### Locating a target effective electron mass among crystals of three elements

The question here is which of 13 crystals of three elements has an effective electron mass of 0.28 mₑ, within 0.02 mₑ. The effective electron mass is calculated with PBE in GPAW, one candidate at a time. We begin from the band gap of each candidate, known from earlier calculations and shown in the table below.

| candidate | band gap (eV) |
|---|---|
| CsLi3S2 (P-3m1) | 2.68 |
| ZnSnO3 (Ibam) | 1.44 |
| Cs4TeSe5 (Cm) | 0.77 |
| KSi3P3 (Pnma) | 1.01 |
| NaNbN2 (R-3m) | 1.03 |
| BaCaO2 (P-6m2) | 2.62 |
| CdBi2S4 (I-42d) | 1.01 |
| Mg3Te2Se (C222) | 1.18 |
| LiHS (Pmc2_1) | 3.58 |
| Li6AsP (P-6m2) | 0.65 |
| Ga2InN3 (I-4m2) | 0.52 |
| HfSiO4 (P-3m1) | 3.86 |
| Cs2AgBi (Cmcm) | 0.75 |

Since earlier results for crystals of three elements show that a larger band gap mostly goes with a larger effective electron mass, this trend serves as a guide in the search.

A first calculation for HfSiO4 yields an effective electron mass of 0.79 mₑ. The value lies above the target, so the next candidate should have a smaller band gap. We choose Mg3Te2Se (1.18 eV) and obtain 0.15 mₑ. Joining the two most recent results by a straight line, the target should lie at a band gap of roughly 1.72 eV. We therefore try ZnSnO3 (1.44 eV) and obtain 0.29 mₑ. The result agrees with 0.28 mₑ within the tolerance, so this is the crystal that was sought.